Here we search for a band gap of 0.575 eV, within 0.010 eV, among 9 crystals that contain bismuth. Candidates are calculated one at a time with optB88-vdW in VASP 6.6.1. The atomic positions and cell shapes were relaxed with rev-vdW-DF2 first. The following table gives the known mean atomic mass for each candidate.

```
candidate,mean atomic mass (u)
GeBi3SbSe7 (P3m1),114.51
GeBi3SbTe7 (P3m1),142.88
GeBi3SbS7 (P3m1),87.15
Ge2BiSbTe5 (R3m),123.78
GeBiSbTe4 (R3m),130.54
WBiBr (P-6m2),157.57
SnBiSbTe4 (R3m),137.12
GeBiSbS4 (R3m),75.94
GeBiSbSe4 (R3m),102.75
```

We pick candidates with one trend in mind. In earlier results for crystals that contain bismuth, a higher mean atomic mass mostly came with a smaller band gap.

Starting with GeBi3SbTe7, we get a band gap of 0.337 eV. We need a higher result, which points to a lower mean atomic mass. GeBiSbSe4, with 102.75 u, gives 0.217 eV. Unexpectedly, GeBiSbSe4 lands further from the target than before. The mean atomic mass alone does not decide the result. We keep searching. We need a higher result, which points to a lower mean atomic mass. GeBiSbS4, with 75.94 u, gives 0.570 eV. We are within the tolerance now, so the search stops here with this crystal after three runs.